The aim is to find which of 12 crystals of space group R-3m has a Debye temperature of 212.5 K, within 20.0 K. The Debye temperature is calculated for one candidate at a time with MACE-MPA-0 in MACE 0.3.16. The mean nearest-neighbour distance of each candidate is known from earlier calculations and is listed below.

| candidate | mean nearest-neighbour distance (Å) |
|---|---|
| Mg3ZnSi2O8 | 1.80 |
| Zr3Hf4N7 | 2.26 |
| La4HfTi3O14 | 2.09 |
| Sc3Zn2InO8 | 2.08 |
| TaNbB2 | 2.30 |
| SiSn | 2.55 |
| Mo3Sb2 | 2.73 |
| Nb2V2MoC5 | 2.15 |
| Zr2Hf2SnO10 | 2.21 |
| Fe2Co4SiSb | 2.37 |
| Zr2HfNbO8 | 2.19 |
| CuRu | 2.64 |

The candidates are crystals of space group R-3m. For such crystals of space group R-3m, earlier results link a larger mean nearest-neighbour distance with a lower Debye temperature in most cases. The choice relies on this link.

1. The first candidate is Fe2Co4SiSb, with a Debye temperature of 400.4 K.
2. Since the value is above the target, a crystal with a larger mean nearest-neighbour distance is chosen next. This is CuRu (2.64 Å), which gives 388.3 K.
3. To bring the value down, Mo3Sb2 is calculated next, with a larger mean nearest-neighbour distance of 2.73 Å. It yields 229.0 K.

The result matches the target of 212.5 K within the tolerance, so this crystal is the one sought.